**Search over share of Ta replaced by V for a target mean nearest-neighbour distance of Ta2O5 (C2/c)**

The question here is at which share of Ta replaced by V the mean nearest-neighbour distance of Ta2O5 (C2/c) comes within 0.01 Å of 1.70 Å. I answered it with PBEsol calculations in the unnamed code. Calculations are possible at 0, 25, 50, 75 and 100 % only, and at no other setting.

A first calculation at 50 % gives 1.79 Å. Since the result is too high and one run cannot show the direction, I ran a second calculation at 75 %. The result is 1.74 Å. A straight line through the last two runs reaches the target at about 95 %. The nearest setting available is 100 %, which gives 1.70 Å. That result lies close enough to the target of 1.70 Å, and the search stops after three runs.